This search determines the biaxial strain in its plane that brings the band gap of Al2SeS (single layer) to 2.007 eV, within 0.010 eV. Calculations use PBE and are performed in VASP 6.6.1. Runs are available only at the following settings: -2, -1, 0, +1 and +2 %.

Run 1, at +2 %: 1.935 eV.

The first run used a setting at one end of the available range and gave a value below the target. Only settings on one side remain. The next run uses +1 % and gives 1.988 eV.

The change was in the right direction but too small. Continuing to −1 % gives 2.090 eV.

The target lies between the results at −1 % and +1 %. The next run is at 0 %, which lies between them, and gives 2.041 eV.

The search ends without a setting that satisfies the tolerance. Adjacent settings 0 % and +1 % bracket the target of 2.007 eV, but both miss it by more than the tolerance. +1 % comes closest, with 1.988 eV. By linear interpolation, the target would be reached at about +0.6 %.